We search 12 films with (001) faces for an electron affinity of 5.43 eV, with a tolerance of 0.20 eV, calculating one candidate at a time with PBE in the unnamed code. The table below lists the band gap of every candidate, taken from earlier calculations.

| candidate | crystal structure | film | band gap (eV) |
|---|---|---|---|
| MgSiO3(001) | C2/m | 5.6 Å | 2.78 |
| PbSe(001) | rock salt | 9.4 Å | 0.81 |
| Si(001) | Ia-3 | 6.7 Å, H-capped | 0.74 |
| MgTe(001) | rock salt | 17.9 Å | 0.57 |
| SrLiSbS3(001) | P2_1/c | 12.1 Å | 1.84 |
| Fe2TeO6(001) | P4_2/mnm | 17.9 Å | 0.15 |
| GeSnO4(001) | P2_1/c | 10.3 Å | 1.11 |
| RbBiO2(001) | C2/c | 7.6 Å | 2.08 |
| GeO2(001) | rutile | 7.3 Å | 0.49 |
| HfSe2(001) | P2_1/c | 9.9 Å | 1.01 |
| MgO(001) | rock salt | 4.3 Å | 3.30 |
| SnF2(001) | P4_12_12 | 6.4 Å | 2.86 |

Earlier results for films with (001) faces show that those with a larger band gap mostly have a smaller electron affinity, and we use this to guide the choice.

The first candidate is SnF2(001), whose electron affinity comes out at 2.75 eV.

Too low. A smaller band gap should help, so PbSe(001) is next, with a band gap of 0.81 eV. It gives 3.72 eV.

The result is below the target, so we move to a crystal with a smaller band gap. We choose Fe2TeO6(001) (0.15 eV), which gives 5.36 eV.

The target of 5.43 eV is met within the tolerance, so this is the crystal we wanted.